**Shear strain between [001] and [010] as a control on the band gap of GaAl3As4 (Cm)**

The task is to find the shear strain between [001] and [010] at which the band gap of GaAl3As4 (Cm) reaches 1.320 eV, within 0.008 eV, using r2SCAN calculations in VASP. Runs are possible at 0, +1.5, +3 and +4.5 % only, so the answer has to be one of these settings.

The search begins at +3 %, with a result of 1.376 eV.

Since the value is above the target and a single run gives no direction, a second run follows at +4.5 %, giving 1.316 eV. Here the target of 1.320 eV is met within the tolerance, after two runs in total.